# The band gap as a criterion for choosing among crystals that contain oxygen

This section searches 12 crystals that contain oxygen for a band gap of 1.7 eV, with a tolerance of 0.1 eV. The calculations use PBE+D4 in CP2K 2026.2 and proceed candidate by candidate. A separate relaxation with PBE supplied the crystal structures. The candidates and their known mean atomic masses appear in the table.

| candidate | structure | mean atomic mass (u) |
|---|---|---|
| BiSbO4 | Cmmm | 65.79 |
| Zn5CdO6 | P31m | 44.61 |
| In2O3 | Ia-3 | 55.53 |
| ZnHgO2 | Cmmm | 74.49 |
| Hg3Cl2O2 | P2_1/c | 100.67 |
| Sr4As2O | I4/mmm | 73.76 |
| MgZn3O4 | P-43m | 35.56 |
| BaO | rock salt | 76.66 |
| InBiSO2 | I4mm | 77.57 |
| MgZnO2 | P-4m2 | 30.42 |
| KCu7O4 | C2/m | 45.66 |
| AlGaO3 | R-3 | 28.94 |

Among crystals that contain oxygen, a higher mean atomic mass has in earlier results mostly gone together with a smaller band gap. The search draws on this tendency.

For BiSbO4, the first candidate, the calculation yields 0.7 eV.

This is too low, so a crystal with a lower mean atomic mass comes next. It is Zn5CdO6, with a mean atomic mass of 44.61 u, and it gives 0.4 eV.

Contrary to the rule of thumb, Zn5CdO6 takes the result further from the target. Other factors besides the mean atomic mass must play a part. We go on. The next candidate, AlGaO3, has a lower mean atomic mass of 28.94 u, since the last result was too low. It gives 3.7 eV.

Through the two latest results we draw a straight line, which meets the target near a mean atomic mass of 38.44 u. We take MgZn3O4, with 35.56 u, and obtain 1.2 eV.

A straight line through the last two results puts the target at a mean atomic mass of about 34.24 u. Among the remaining candidates, MgZnO2 comes nearest with 30.42 u, and it gives 1.8 eV.

The tolerance is satisfied. The search ends with this crystal.